For WMoSe2S2 (P-6m2), the density should be 7.25 g/cm³, within 0.01 g/cm³. Which biaxial strain in the (0001) plane gives this? r2SCAN+D3(BJ) calculations in the unnamed plane-wave code are used to find out. The available settings are -1, -0.5, 0, +0.5 and +1 %, and no others.

At +1 %, the first run gives 7.14 g/cm³.

The result is too low. Recall that stretching a crystal usually lowers its density. We therefore try +0.5 % and get 7.20 g/cm³.

The last two runs give a straight line. It reaches the target at about +0.08 %. We run at 0 %, the nearest setting, and get 7.25 g/cm³.

This meets the target 7.25 g/cm³. No further runs are needed.